### Screening crystals of space group P6_3/mmc that contain carbon by volume per atom

We look for a crystal with a volume per atom of 11.70 Å³, within 0.20 Å³. There are 10 crystals of space group P6_3/mmc that contain carbon to choose from. Each candidate is calculated on its own, with PBE in GPAW 26.7.0. The table below lists the known mean atomic mass of each candidate.

| candidate | mean atomic mass (u) |
|---|---|
| Cr2AlC | 35.75 |
| Nb2AsC | 68.19 |
| TiC | 29.94 |
| Nb2AlC | 56.20 |
| AlC | 19.50 |
| HfC | 95.25 |
| Hf2InC | 120.95 |
| Zr2InC | 77.32 |
| Ti3GeC2 | 40.04 |
| LuAl3C3 | 41.71 |

This rule holds for crystals of space group P6_3/mmc that contain carbon in earlier results: if the mean atomic mass is higher, the volume per atom is mostly larger too. It guides the search.

The first candidate is Hf2InC. The calculation gives 17.84 Å³. Too high. We move to a lower mean atomic mass and choose LuAl3C3, whose mean atomic mass is 41.71 u. The result is 12.32 Å³. A straight line through the last two results puts the target at a mean atomic mass of about 32.81 u. Of the crystals left, TiC comes nearest, with 29.94 u. It gives 12.14 Å³. The result is too high. Next comes a crystal with a lower mean atomic mass. We take AlC (19.50 u) and get 11.60 Å³. This is the crystal we were looking for.